This section identifies which of 8 films that contain barium has an ionisation energy of 6.2 eV, within 0.2 eV. We calculated candidates one by one with HISS in the unnamed code. We took the structures from earlier relaxations with HSE06. We list below the band gap of each candidate. The values come from earlier calculations.

| candidate | crystal structure | film | band gap (eV) |
|---|---|---|---|
| BaTiS4(001) | C2/c | 11.1 Å | 2.648 |
| Ba2HfSe4(100) | I4/mmm | 12.8 Å | 1.690 |
| Ba3MoO6(010) | C2/m | 6.0 Å | 4.141 |
| Ba2ZnAsN(010) | P2_1/m | 8.3 Å | 1.525 |
| Ba3ZnN2O(110) | P4/mmm | 8.6 Å | 1.728 |
| BaMoO4(001) | I4_1/a | 9.5 Å | 6.362 |
| BaY2NiO5(100) | Immm | 7.5 Å | 3.946 |
| Ba2CuP2O8(001) | C2/m | 19.8 Å | 4.677 |

Earlier results for films that contain barium show that those with a larger band gap mostly have a higher ionisation energy. We used this to guide the choice.

The first calculation, for Ba2HfSe4(100), gives 5.1 eV.

The result falls short of the target. BaTiS4(001), with its larger band gap of 2.648 eV, gives 6.1 eV.

The result lies within the tolerance. This crystal is the one sought for a target of 6.2 eV, found after two runs.